# Density of ZrTiO4 (Cmmm) as a function of biaxial strain in the (100) plane

Target: a density of 4.945 g/cm³ ± 0.010 g/cm³ for ZrTiO4 (Cmmm). Setting varied: biaxial strain in the (100) plane. Method: rigid-ion Morse in LAMMPS. Runs are available only at -1.6, -0.8, 0, +0.8 and +1.6 %.

A first calculation at 0 % yields 4.840 g/cm³. The last result is too low. Given that stretching a crystal usually lowers its density, the search continues with -0.8 %. The result there is 4.890 g/cm³. From the last two runs, a straight line places the target at roughly -1.68 %, so the nearest available setting, -1.6 %, is run next and gives 4.941 g/cm³. The value falls inside the tolerance, and the search ends here.